### Searching crystals of space group P3m1 for a wanted volume per atom

Task: among 13 crystals of space group P3m1, find one with a volume per atom of 27.700 Å³, within 0.600 Å³. Each candidate is calculated separately with MACE-MPA-0 in MACE. Known in advance is the mean atomic mass of each candidate, as listed here:

```
candidate,mean atomic mass (u)
Si3Ge3Sn2,67
Si4GeSn,51
EuCd2SbAs,115
ScAl3N4,23
VFe2N3,34
In3CoCu,93
TaGeC2,69
Zr5NbC3N3,52
ZrWC2,75
SrMgCuP2,47
HfSiGe2,88
SiGe2Pb,95
Zn2CdHgSe4,95
```

In earlier results for crystals of space group P3m1, crystals with a higher mean atomic mass mostly show a larger volume per atom. That is the rule used here to select candidates.

The first candidate is TaGeC2, with a volume per atom of 13.143 Å³. With the value below the target, EuCd2SbAs is chosen for its higher mean atomic mass of 115 u. It yields 27.859 Å³. That is within the tolerance, so this crystal is the answer, found after two runs.